**Search over biaxial strain in the (100) plane for the target band gap of CaHfO3 (Pnma)**

For CaHfO3 (Pnma), we vary the biaxial strain in the (100) plane and calculate the band gap with PBE in CP2K until it meets 4.738 eV, within 0.004 eV. A relaxation with LDA precedes these calculations and supplies the crystal structures. Our setup supports runs at 0, +0.5, +1 and +1.5 % only.

At 0 %, the first calculation yields 4.782 eV.

The first run uses a setting at the end of the available range and gives a value that is too high. Only settings on one side remain, so the next run uses +0.5 %, which gives 4.764 eV.

The last two runs, joined by a straight line, point to roughly +1.22 %. At +1 %, the nearest available setting, the result is 4.739 eV.

That is within the tolerance, which ends the search after three runs.